The question is which strain along [001] under uniaxial stress brings the minimum direct gap of Mg3Al2N4 (C2/c) to 4.54 eV, within 0.01 eV. Runs with PBE0 in VASP are used to find it. The structures were not relaxed at the level used here. They were relaxed beforehand with PBE. Runs could be carried out at -3, -1.5, 0, +1.5 and +3 % and at no other setting.

A first calculation is made at 0 %. It yields 4.61 eV. The value exceeds the target. A second setting, +3 %, is tried to see how the result responds. It gives 4.46 eV. A linear estimate puts the target at roughly +1.4 %. The nearest setting, +1.5 %, gives 4.54 eV. With this result, the target of 4.54 eV is met within the tolerance. The search is complete.